Among 10 films with (11-20) faces, one with an ionisation energy of 5.4 eV within 0.1 eV is sought. Candidates are calculated one after another using PBEsol in CP2K. Earlier calculations give the band gap of each candidate, as listed in the following table.

```
candidate              crystal structure                   film  band gap (eV)
GaSb(11-20)                     wurtzite                  4.3 Å           1.22
Ge5Sn(11-20)                        P3m1        6.2 Å, H-capped           1.03
GeTe(11-20)                          R3m                  6.2 Å           0.55
Ca2BrN(11-20)                       R-3m                  5.5 Å           0.53
Rb3Sr3C3S2O7F3(11-20)                  –  8 Å, S at the surface           3.16
AlAgTe2(11-20)                      P3m1                  6.6 Å           0.43
In2SbP(11-20)                        R3m                  4.4 Å           1.45
MgGeO3(11-20)                        R-3                  5.0 Å           2.59
AlInSbP(11-20)                      P3m1                  6.4 Å           0.25
AlGaO3(11-20)                        R3m                  9.2 Å           2.19
```

The choice of candidates rests on a trend seen in earlier results for films with (11-20) faces, where a larger band gap mostly comes with a higher ionisation energy.

In2SbP(11-20) is taken first and gives 5.2 eV. The value lies below the target. The search therefore moves to MgGeO3(11-20), with a larger band gap of 2.59 eV, and obtains 7.1 eV. The value lies above the target. The search therefore moves to AlGaO3(11-20), with a smaller band gap of 2.19 eV, and obtains 6.9 eV. The search ended without a match. The results so far and the rule that guided the search place the wanted crystal at a band gap between 1.45 eV and 2.19 eV, but none of the untried candidates lies in that range. The closest result was that of In2SbP(11-20), at 5.2 eV.